We want to find the biaxial strain in the (100) plane at which HfTaPd2Si4 (Pm) attains a density of 8.738 g/cm³, to within 0.010 g/cm³. This is done with a series of calculations using PBE in VASP 6.6.1. For this question we are restricted to runs at -1, 0, +1 and +2 %.

Starting at 0 %, we obtain 8.838 g/cm³.
The result up to this point is too high. It is known that stretching a crystal usually lowers its density, so the setting has to be shifted accordingly, and with +1 % the calculation gives 8.741 g/cm³.
That is within the tolerance around the target of 8.738 g/cm³, which brings the search to an end.